The aim is to find which of 11 crystals of space group C2/m has a maximum zone-centre phonon frequency without LO shift of 604.9 cm⁻¹, within 20.0 cm⁻¹. The maximum zone-centre phonon frequency without LO shift is calculated for one candidate at a time, with LDA in the unnamed plane-wave code. The table below lists the volume per atom for each candidate. The values come from earlier calculations.

```
candidate	volume per atom (Å³)
MgZn3O4	9.263
Ti6C5N	9.564
CsRb4	80.885
Ga3InCu4O8	11.188
HfSiGe2O8	9.454
Mg3Al4	18.105
Cu3Au4PdSn4	17.424
Zn3CuO4	9.426
TiNbN2	9.728
Co3Ni2Si10	12.331
Ta2Nb4C3	13.509
```

Within crystals of space group C2/m, earlier results show a trend. Those whose volume per atom is larger mostly have a maximum zone-centre phonon frequency without LO shift that is lower. This trend guides which candidate is taken next.

The search starts with Ti6C5N, which gives 746.0 cm⁻¹.

Since the result lies above the target, a crystal with a larger volume per atom is taken next: Mg3Al4, at 18.105 Å³, which gives 294.6 cm⁻¹.

A straight line through the last two results puts the target at a volume per atom of about 12.234 Å³. Of the crystals left, Co3Ni2Si10 comes nearest (12.331 Å³) and gives 418.9 cm⁻¹.

Being below the target, this calls for a candidate with a smaller volume per atom. TiNbN2, at 9.728 Å³, gives 616.7 cm⁻¹.

The target was 604.9 cm⁻¹, and this result lies within the tolerance. This crystal is therefore the one that was sought.